The task: find among 15 crystals that contain silicon one whose minimum direct gap is 4.5 eV, within 0.2 eV. I worked through the candidates one at a time with LDA in VASP 6.6.1.

I started from earlier calculations, which provide the formation energy of every candidate, as listed below.

| candidate | structure | formation energy (eV/atom) |
|---|---|---|
| ZrHfSiGeO8 | I-4m2 | −3.291 |
| SnSiO4 | P-6m2 | −2.266 |
| TiSi2C3 | P3m1 | −0.121 |
| ZrSi5N8 | I-4 | −1.320 |
| CaZnSi2O6 | C2/c | −3.003 |
| SiGeSnO6 | P2 | −2.154 |
| ZrSiGeO6 | P2 | −2.806 |
| Y2Si2O7 | C2/m | −3.632 |
| Si11Ge | Pmm2 | 0.005 |
| ZnAl2SiO6 | I4/m | −2.329 |
| HfSiC2 | R3m | −0.017 |
| TiSi3Ge4 | P-43m | 0.240 |
| SiSn3S8 | R-3m | −0.542 |
| SiGeSn2N4 | Pmc2_1 | −0.491 |
| ZnCu2SiSe4 | I-42m | −0.384 |

For crystals that contain silicon, earlier results show a clear tendency: a higher formation energy mostly comes with a smaller minimum direct gap. I let this guide the choice.

1. I started with ZrHfSiGeO8, which gives 5.0 eV.
2. The value is too high, so the next candidate has a higher formation energy: ZrSiGeO6, at −2.806 eV/atom, giving 4.6 eV.

That value is what I was looking for, so the search ends with this crystal.